The effective hole mass of Li8GeSnO8 (Amm2) should come to 1.932 mₑ (tolerance 0.008 mₑ). The shear strain between [010] and [001] is varied, and each setting is calculated with mBJ in VASP. Structures used here were first relaxed at the r2SCAN level. We can set up runs at 0, +1.5, +3 and +4.5 % and at no other setting.

Run 1, at 0 %, yields 1.918 mₑ.

Too low on the first run, which already used an extreme setting. The remaining choices all lie on one side. Trying +3 %: 1.978 mₑ.

With the target bracketed by 0 % and +3 %, +1.5 % is tried and gives 1.957 mₑ.

Result: no setting found. The target, 1.932 mₑ, lies between what 0 % and +1.5 % give. These two are neighbours and both fall outside the tolerance. Of the two, 0 % is closer, at 1.918 mₑ. A linear estimate places the target near +0.5 %.